Finding the share of Si replaced by Ge that gives Si2SnC3 (P3m1) a chosen mean nearest-neighbour distance

Our goal: tune the share of Si replaced by Ge until the mean nearest-neighbour distance of Si2SnC3 (P3m1) comes to 2.0296 Å, to within 0.0040 Å. Each run is a SevenNet-0 calculation done in SevenNet 0.13.0. The list of possible settings is short: 0, 16.7, 50, 83.3 and 100 %. Nothing outside that list can be run.

A first run at 50 % gives 1.9837 Å. Too low so far, and one run doesn't tell us the direction. We try 83.3 % next and get 2.0154 Å. The linear estimate from the last two runs is about 98 %. We take 100 %, the nearest setting we have, which gives 2.0301 Å. That is within the tolerance of the target, so the search ends here.